Goal: among 13 crystals that contain cobalt, one with a net spin moment per atom of 0.45 μB, within 0.07 μB. I run r2SCAN in VASP 6.6.1 on the candidates one after the other. The structures are not relaxed at this level. I took them from a PBE relaxation done beforehand.

Here is the density of states near the Fermi level of each candidate, as known from earlier work:

```json
[
  {"candidate": "MnCo2Au", "structure": "Pmm2", "DOS within 0.2 eV of the Fermi level (states/eV per atom)": 0.83},
  {"candidate": "Zn2CoMo", "structure": "P4/mmm", "DOS within 0.2 eV of the Fermi level (states/eV per atom)": 0.42},
  {"candidate": "GdCo5", "structure": "P6/mmm", "DOS within 0.2 eV of the Fermi level (states/eV per atom)": 1.26},
  {"candidate": "CoNiRu2", "structure": "Pmmm", "DOS within 0.2 eV of the Fermi level (states/eV per atom)": 1.13},
  {"candidate": "Co2Ir", "structure": "I4/mmm", "DOS within 0.2 eV of the Fermi level (states/eV per atom)": 0.95},
  {"candidate": "Co3Rh", "structure": "Cu3Au type", "DOS within 0.2 eV of the Fermi level (states/eV per atom)": 0.78},
  {"candidate": "CoRu3Si4", "structure": "Pm", "DOS within 0.2 eV of the Fermi level (states/eV per atom)": 0.55},
  {"candidate": "ZrTiCoSi2", "structure": "I-4m2", "DOS within 0.2 eV of the Fermi level (states/eV per atom)": 0.57},
  {"candidate": "La2TiCoO6", "structure": "Fm-3m", "DOS within 0.2 eV of the Fermi level (states/eV per atom)": 0.48},
  {"candidate": "CoRu", "structure": "Cmmm", "DOS within 0.2 eV of the Fermi level (states/eV per atom)": 0.99},
  {"candidate": "CoPdGe", "structure": "P3m1", "DOS within 0.2 eV of the Fermi level (states/eV per atom)": 0.64},
  {"candidate": "TiCoNiCu", "structure": "P4mm", "DOS within 0.2 eV of the Fermi level (states/eV per atom)": 0.35},
  {"candidate": "Co2Pd", "structure": "CdI2 type", "DOS within 0.2 eV of the Fermi level (states/eV per atom)": 0.83}
]
```

Among crystals that contain cobalt, a higher density of states near the Fermi level has mostly gone with a larger net spin moment per atom in earlier results, so I let that guide the choice.

For MnCo2Au, the first candidate, the result is 1.86 μB. Above target. Next candidate: TiCoNiCu, density of states near the Fermi level 0.35 states/eV per atom, which is lower. It gives 0.14 μB. The last two results point, along a straight line, to a density of states near the Fermi level near 0.44 states/eV per atom. I ran Zn2CoMo, whose density of states near the Fermi level is 0.42 states/eV per atom, and got 0.46 μB. That matches 0.45 μB within tolerance, so I have my crystal.